Finding a target maximum zone-centre phonon frequency without LO shift among crystals of space group P-6m2 that contain tin

Among 8 crystals of space group P-6m2 that contain tin, I looked for one with a maximum zone-centre phonon frequency without LO shift of 119.2 cm⁻¹ to within 4.0 cm⁻¹, running PBE in VASP on one candidate after the other.

The table lists the volume per atom for each candidate, as obtained in earlier calculations.

| candidate | volume per atom (Å³) |
|---|---|
| Cu2SnBi | 20.8 |
| Cu2AgSn | 18.4 |
| InAg9Sn2 | 19.9 |
| Cu2PdSn | 17.4 |
| CdPt2Sn | 20.8 |
| CdCu2Sn | 19.2 |
| AgSn3 | 25.3 |
| YRu3SiSn | 18.1 |

In earlier results for crystals of space group P-6m2 that contain tin, the volume per atom and the maximum zone-centre phonon frequency without LO shift mostly move in opposite directions. A larger volume per atom therefore points to a lower maximum zone-centre phonon frequency without LO shift, and that guides the choice.

The first candidate is YRu3SiSn, with a maximum zone-centre phonon frequency without LO shift of 375.5 cm⁻¹.

The result is above the target, so I moved to a crystal with a larger volume per atom, namely AgSn3 at 25.3 Å³. It gives 116.8 cm⁻¹.

This is close enough to 119.2 cm⁻¹, and the search ends here after two runs.